## Solving for the biaxial strain in the (001) plane at which HfNb3O8 (Immm) reaches a target mean nearest-neighbour distance

We seek the biaxial strain in the (001) plane at which HfNb3O8 (Immm) has a mean nearest-neighbour distance of 2.0173 Å, within 0.0020 Å. The calculations use MACE-MPA-0 in MACE 0.3.16. We can run the calculation at -3, -2, -1 and 0 %, and at no other setting.

At −2 %, the first run yields 2.0287 Å. The value so far is too high. We know that stretching a crystal usually moves its atoms apart. The next setting is therefore −3 %. It gives 2.0169 Å. The target of 2.0173 Å is met within the tolerance. The search stops here. Between the runs, the value would be exactly 2.0173 Å near −2.97 %.